Starting from 12 crystals that contain gallium, candidates were calculated one by one with MACE-MPA-0 in MACE 0.3.16 to find one with a shear modulus of 40 GPa, within 2 GPa. The table below lists the formation energy of the candidates, taken from earlier calculations.

| candidate | formation energy (eV/atom) |
|---|---|
| AlGa2Sb3As4P2 (Cm) | -0.09 |
| LaYGa2O6 (Fm-3m) | -2.68 |
| Al2Ga2InP5 (Cm) | -0.46 |
| GaIn2Bi2P (I-4m2) | -0.03 |
| BaCaAl2Ga6 (C222) | -0.37 |
| AlGa4In3Sb8 (P3m1) | -0.14 |
| Al2GaInSb4 (Cm) | -0.15 |
| YGa2BiO6 (R3) | -2.22 |
| AlGa3S6 (R3) | -0.61 |
| Ga2Fe3Ag3 (Pmmm) | 0.14 |
| Gd2Al4Ga4Co (P4/mmm) | -0.44 |
| Ga3In5Ni4 (P-43m) | -0.16 |

Candidates were chosen using a trend seen in earlier results for crystals that contain gallium, where a higher formation energy mostly came with a lower shear modulus.

First, Gd2Al4Ga4Co was calculated, giving 59 GPa.

Being too high, this pointed to a crystal with a higher formation energy. The choice was Ga2Fe3Ag3, with 0.14 eV/atom, and it gave 39 GPa.

The target of 40 GPa was met by Ga2Fe3Ag3, at 39 GPa, after two runs.